Which of the films that contain carbon has the wanted surface energy

Which of 13 films that contain carbon has a surface energy of 1.88 J/m², within 0.08 J/m²? The surface energy is calculated for one candidate at a time, with PBE in CP2K 2026.2.

Each candidate has a known mean nearest-neighbour distance. These values come from earlier calculations and are listed below.

```json
[
  {"candidate": "W6C5(110)", "crystal structure": "C2/m", "film": "8.7 Å", "mean nearest-neighbour distance (Å)": 2.03},
  {"candidate": "SiGe2C(11-20)", "crystal structure": "P3m1", "film": "5.4 Å", "mean nearest-neighbour distance (Å)": 2.08},
  {"candidate": "ZrHfC2(110)", "crystal structure": "P4/mmm", "film": "7.0 Å", "mean nearest-neighbour distance (Å)": 2.27},
  {"candidate": "Si4GeC(11-20)", "crystal structure": "P3m1", "film": "3.6 Å", "mean nearest-neighbour distance (Å)": 2.05},
  {"candidate": "HfC(001)", "crystal structure": "rock salt", "film": "9.3 Å", "mean nearest-neighbour distance (Å)": 2.27},
  {"candidate": "TiC(001)", "crystal structure": "rock salt", "film": "4.3 Å", "mean nearest-neighbour distance (Å)": 2.10},
  {"candidate": "Ti2CN(110)", "crystal structure": "P4/mmm", "film": "8.5 Å", "mean nearest-neighbour distance (Å)": 2.08},
  {"candidate": "KYC4(010)", "crystal structure": "C2/m", "film": "3.9 Å", "mean nearest-neighbour distance (Å)": 1.74},
  {"candidate": "CO2(0001)", "crystal structure": "P3_121", "film": "4.6 Å", "mean nearest-neighbour distance (Å)": 1.30},
  {"candidate": "PbCO3(001)", "crystal structure": "Pnma", "film": "17.1 Å", "mean nearest-neighbour distance (Å)": 1.55},
  {"candidate": "NbC(110)", "crystal structure": "zinc blende", "film": "8.5 Å", "mean nearest-neighbour distance (Å)": 2.05},
  {"candidate": "TiNbC(11-20)", "crystal structure": "P3m1", "film": "6.2 Å", "mean nearest-neighbour distance (Å)": 2.08},
  {"candidate": "Al2CS(11-20)", "crystal structure": "R3m", "film": "6.9 Å", "mean nearest-neighbour distance (Å)": 2.00}
]
```

The choice is guided by earlier results. In films that contain carbon, a larger mean nearest-neighbour distance mostly comes with a higher surface energy.

The search begins with CO2(0001). It gives -1.10 J/m². This falls short. A larger mean nearest-neighbour distance should help, so TiC(001) is tried. Its mean nearest-neighbour distance is 2.10 Å, its result 1.83 J/m². That is close enough to 1.88 J/m². The search ends after two runs.